The target is a minimum optical phonon frequency of 135.67 cm⁻¹ for RuB2 (Pmmn), with a tolerance of 0.50 cm⁻¹. The setting varied is biaxial strain in the (001) plane. Each run is a PBEsol calculation in the unnamed code. Runs are available only at 0, +0.8, +1.6 and +2.4 %.

First run: 138.62 cm⁻¹ at 0 %.

The search began at the end of the range. That first value was too high. So the remaining settings all lie on one side. Next comes +0.8 %, which gives 136.00 cm⁻¹.

That is within the allowed distance from 135.67 cm⁻¹. The search is complete.